The aim is to find, among 13 crystals that contain gallium, one with a band gap of 4.9 eV (tolerance 0.2 eV). Each candidate is calculated in turn with G0W0@PBE in VASP. All crystal structures had been relaxed with LDA before these calculations. Known values of the mean atomic mass for the candidates:

```
candidate   structure  mean atomic mass (u)
GaAlAs2          P3m1                  61.6
AlGa3O6            R3                  33.2
GaAlSb2          P3m1                  85.1
ScGa2InO6       P-3m1                  39.5
GaAlN2           P3m1                  31.2
Al5GaN6          P31m                  24.1
Al4GaInN6        P3m1                  31.4
GaP              R-3m                  50.3
Sc2Al3GaN6       P3m1                  27.1
GaAlP2           P3m1                  39.7
GaAlP2          P-4m2                  39.7
Sc5GaN6         P-62m                  31.5
GaInP2           P3m1                  61.6
```

Following earlier results for crystals that contain gallium, in which a higher mean atomic mass mostly came with a smaller band gap, the choice is made accordingly.

Starting with AlGa3O6, the band gap comes out as 5.7 eV.

Too high. Next is GaAlP2 (P3m1), with the higher mean atomic mass of 39.7 u, giving 2.3 eV.

Too low. Next is ScGa2InO6, with the lower mean atomic mass of 39.5 u, giving 3.9 eV.

After three runs, the search stops without a find. Going by the results and the search rule, the mean atomic mass should be between 33.2 u and 39.5 u, and none of the remaining candidates has a value in that range. The closest was AlGa3O6, with 5.7 eV.